At which strain along [001] under uniaxial stress does the band gap of C (diamond) reach 3.324 eV, within 0.040 eV? This is answered by calculations with PBE in GPAW 26.7.0. The admissible settings are -3, -2, -1 and 0 %, and no values between them are computed.

At −1 %, the starting point, the result is 3.856 eV. This is too high. One run does not show which direction to take, so a second run is made at 0 %, giving 4.130 eV. A straight line through the last two runs reaches the target at about −2.9 %. The nearest available setting is −3 %, which gives 3.296 eV. Since this value is within the tolerance, no further run is needed. In total, the search took three runs.